At what biaxial strain in the (110) plane does the volume per atom of GaSb (zinc blende) reach 29.97 Å³, within 0.05 Å³? We answer this with PBE+D3 calculations in VASP. Runs are limited to -0.75, 0, +0.75 and +1.5 %, and no intermediate settings are available.

We begin at 0 %, which gives 29.35 Å³. Physically, stretching a crystal usually gives it more volume. As the value so far is too low, the next run was made with +0.75 %, which yields 29.66 Å³. A linear estimate from the last two results places the target near +1.50 %. We therefore run at +1.5 %, the closest available setting, and obtain 29.99 Å³. This lies within the tolerance, and the search is complete after three runs in total.